The task is to find, among 11 films that contain caesium, one whose ionisation energy is 7.2 eV within 0.2 eV. Candidates are calculated one by one with r2SCAN, using VASP. Geometries were taken from an earlier relaxation with PBE. The table that follows lists the band gap of each candidate, taken from earlier calculations.

```
candidate       crystal structure                     film  band gap (eV)
Cs2SnI6(111)                Fm-3m                   20.9 Å          0.623
Cs2TeCl6(111)               Fm-3m                   18.7 Å          3.036
CsI(110)                        –  10 Å, Cs at the surface          3.968
CsH(110)                CsCl type                   13.6 Å          2.608
Cs2SnCl6(100)               Fm-3m                    3.8 Å          3.450
CsMgCl3(11-20)                  –   7 Å, Cl at the surface          5.627
CsNa2BO3(100)                   –    9 Å, O at the surface          2.267
Cs2O(11-20)                     –   8 Å, Cs at the surface          0.841
CsRbF2(11-20)                R-3m                    8.4 Å          5.119
CsRb2I3(110)                    –  10 Å, Rb at the surface          3.703
CsRbO(11-20)                    –   8 Å, Rb at the surface          0.579
```

Among films that contain caesium, a larger band gap has mostly gone together with a higher ionisation energy in earlier results, and the search makes use of this.

Calculated first, Cs2O(11-20) has an ionisation energy of 1.9 eV. This is too low, so a crystal with a larger band gap comes next: CsRbF2(11-20), with 5.119 eV. It gives 5.5 eV. Since the value falls short of the target, the search moves to CsMgCl3(11-20), whose band gap of 5.627 eV is larger. Its result is 7.1 eV. This crystal is the one sought, and the search ends after three runs.